**Target lattice parameter a within a set of crystals of space group Pm-3m that contain nitrogen**

Using VASP with LAK, the lattice parameter a is calculated for candidates from 14 crystals of space group Pm-3m that contain nitrogen, one at a time, until one reaches 5.2689 Å within 0.0500 Å.

The mean atomic mass is already known for every candidate and is listed below.

```
candidate  mean atomic mass (u)
Ti4CN3                     30.7
Hf4CN3                     96.0
TcN                        55.5
Hf4BN3                     95.8
Sc3InN4                    38.2
Zr4BN3                     52.2
Sr3SbN                     79.7
ScGa3N4                    38.8
Sr3BiN                     97.2
ScIn3N4                    55.7
Ti3AlN                     36.9
Ti4BN3                     30.5
GaAl3N4                    25.8
AlSn3N                     79.4
```

Among crystals of space group Pm-3m that contain nitrogen, a higher mean atomic mass has mostly gone with a larger lattice parameter a in earlier results. This trend is used to choose which candidate to try. A first calculation, for Zr4BN3, returns 4.6977 Å. Since the result is below the target, Hf4BN3 is chosen next for its higher mean atomic mass of 95.8 u. Its result is 4.6159 Å. The result for Hf4BN3 moved away from the target, against the rule of thumb, so the mean atomic mass is evidently not the only factor. The search continues. Since the result is below the target, Sr3BiN is chosen next for its higher mean atomic mass of 97.2 u. Its result is 5.2843 Å. This meets the target of 5.2689 Å to within tolerance, and the search among the crystals ends.